Calculations at the r2SCAN+rVV10 level in VASP 6.6.1 are used here to find at which pressure the volume per atom of CoPSe3 (R-3) equals 18.407 Å³, within 0.100 Å³. Runs are possible only at the following settings: 0, 2, 4 and 8 GPa.

The first run, at 0 GPa, gives 20.087 Å³. So far the result is too high. It is known that pressure lowers the volume per atom. Following this, the search moves to 4 GPa and obtains 18.388 Å³. Being within the tolerance, this result concludes the search. For exactly 18.407 Å³, the interpolated setting is about 3.96 GPa.